The biaxial strain in the (110) plane at which the band gap of NaTaSO2 (P4/mmm) attains 2.353 eV, to within 0.004 eV, is to be determined. For this purpose, calculations are carried out with G0W0@PBE using VASP 6.6.1. Prior to these calculations, the structures had been relaxed with LDA. The settings open to calculation are restricted to -2, -1, 0, +1 and +2 %.

At 0 %, the first run yields 2.339 eV. Because the value is too low and the direction of the required change is not yet known, a second calculation is performed at −1 %. The result is 2.251 eV. Since the last step led away from the target, the direction is reversed and the run is made at +2 %. The result is 2.361 eV.

Since the target falls between the values obtained at 0 % and +2 %, a run at +1 %, which lies between these settings, follows. The result is 2.352 eV. The tolerance is thereby met, and no further runs are needed. Interpolation between the runs places the exact value of 2.353 eV at about +1.11 %.